# Share of Hf replaced by Zr needed to reach a target band gap in HfO2 (P4_2/nmc)

For HfO2 (P4_2/nmc), the question is which share of Hf replaced by Zr gives a band gap of 4.018 eV, within 0.030 eV. Calculations with PBE, run in VASP 6.6.1, are used to answer it. Keep in mind that runs exist only for 0, 25, 50, 75 and 100 %, so the answer must be one of these settings.

The first run, at 25 %, gives 4.441 eV. Too high so far. A second point is needed to see the direction, and the run at 75 % gives 4.137 eV. The last two results, joined by a straight line, reach the target at about 95 %. Taking the nearest available setting, 100 %, gives 4.027 eV. This is within the tolerance, so the search ends here.